This search looked for a crystal among 14 crystals that contain hafnium whose formation energy came to -0.9413 eV/atom within 0.1000 eV/atom, calculating each candidate in turn with MACE-MPA-0 in MACE 0.3.16. Values of the mean nearest-neighbour distance, taken from earlier calculations, were available for all candidates and are listed below.

| candidate | mean nearest-neighbour distance (Å) |
|---|---|
| BaSrZrHfO6 (P4_2/m) | 2.23 |
| HfTiSe4 (P-4m2) | 2.60 |
| Zr2HfTa5Si4 (Cmm2) | 2.66 |
| Hf2TiPb3O9 (P4/mmm) | 2.19 |
| HfTe (WC type) | 2.88 |
| HfSiGeSnO8 (I-4) | 1.80 |
| ScHf4N5 (I4/m) | 2.26 |
| HfTi2SnO8 (P2) | 1.97 |
| Ba2HfTiO6 (Fm-3m) | 2.20 |
| Zr2HfNb2O10 (R-3m) | 2.19 |
| Hf3Nb2S10 (I4/mmm) | 2.66 |
| HfTiN2 (C2/m) | 2.16 |
| Hf4TaNb2VN8 (Fmm2) | 2.21 |
| Sr4Zr2HfTiO12 (P4/m) | 2.16 |

In earlier results for crystals that contain hafnium, those with a larger mean nearest-neighbour distance had mostly shown a higher formation energy. The candidates were selected on this basis.

1. The first candidate was HfTiN2, with a formation energy of -1.7853 eV/atom.
2. The result fell short of the target, and ScHf4N5, whose mean nearest-neighbour distance was 2.26 Å, was chosen for its larger mean nearest-neighbour distance. It gave -1.8865 eV/atom.
3. The result for ScHf4N5 moved away from the target, against the rule of thumb, so the mean nearest-neighbour distance was not all that counted. The search went on. Since the value was below the target, the search moved to a larger mean nearest-neighbour distance with HfTiSe4, at 2.60 Å, which gave -0.8602 eV/atom.

This crystal was the one sought, and no further candidates were examined.